### The strain along [0001] under uniaxial stress at which AlN (P6_3/mmc) reaches a given mean nearest-neighbour distance

We look for the strain along [0001] under uniaxial stress that brings the mean nearest-neighbour distance of AlN (P6_3/mmc) to 1.9250 Å. A deviation of 0.0010 Å is allowed. The method is PBE, in VASP 6.6.1. The available settings are -2.4, -1.2, 0, +1.2 and +2.4 %, and no others.

The first run is at 0 %. It gives 1.9123 Å. This is below the target. With only one run, the direction is unclear. So we also run at -2.4 %. The result is 1.9245 Å. The value lies within the tolerance, so we stop.